This search looks for the pressure at which GaAlP2 (P3m1) has a change in volume per atom of −1.206 %, within 0.090 %. Each run uses PBE in VASP. Runs are available only at 0.5, 1, 1.5 and 2 GPa.

Run one is at 0.5 GPa and gives −0.614 %. The starting setting was the most extreme one available. Its value exceeded the target. Settings on the far side do not exist, so the search moved the other way. With 1.5 GPa, the value is −1.794 %.

The last two runs, joined by a straight line, point to about 1.00 GPa. The next run is at 1 GPa, the nearest setting. It gives −1.212 %. The target of −1.206 % is reached within the tolerance. The search ends here after three runs.